SrBiSbO6 (P312): volume per atom against pressure

Question: at which pressure does the volume per atom of SrBiSbO6 (P312) reach 14.39 Å³, within 0.10 Å³? Calculations with PBEsol in the unnamed code answer it. Settings are limited to 0, 5, 10, 15 and 20 GPa.

The search starts at 15 GPa, which gives 13.22 Å³. Pressure lowers the volume per atom. With the current value too low, the next setting is 10 GPa, which yields 13.75 Å³. Drawing a straight line through the last two results puts the target near 4.0 GPa. The closest available setting is 5 GPa, which gives 14.39 Å³. The target, 14.39 Å³, is reached within tolerance, so the search ends here after three runs.

The table lists every run from this page in the order it was made.

```
pressure (GPa),volume per atom (Å³)
15,13.22
10,13.75
5,14.39
```